This section determines the pressure at which Ti4AlCoN2 (P-6m2) attains a volume per atom of 11.74 Å³, within 0.01 Å³, using PET-OMAD-S calculations carried out in UPET. Calculations are available at 0, 1.5, 3 and 4.5 GPa and at no other settings.

We begin at 3 GPa, where the calculation yields 11.83 Å³. The value so far is too high. Since pressure lowers the volume per atom, the next setting is 4.5 GPa, which gives 11.74 Å³. This lies within the tolerance of the target, and the search ends after two runs.